The aim is to find, among 12 crystals of the CsCl type, a crystal whose lattice parameter a is 2.8455 Å to within 0.0400 Å. Candidates are calculated one after another using rev-vdW-DF2 in VASP. Known values of mean atomic mass for the candidates are listed in the following table.

```
candidate  mean atomic mass (u)
AlCo                         43
YCl                          62
AlRh                         65
YRh                          96
AlRu                         64
CoGe                         66
LaAl                         83
FePt                        125
FePd                         81
RhW                         143
LaZn                        102
FeCo                         57
```

Among crystals of the CsCl type, a higher mean atomic mass has in earlier results mostly gone together with a larger lattice parameter a. The search makes use of this tendency.

The first result, for AlRh, is 2.9888 Å.

The last value being too high, AlCo follows, with a lower mean atomic mass of 43 u. It returns 2.8356 Å.

This crystal therefore meets the requirement, and the search concludes after two runs.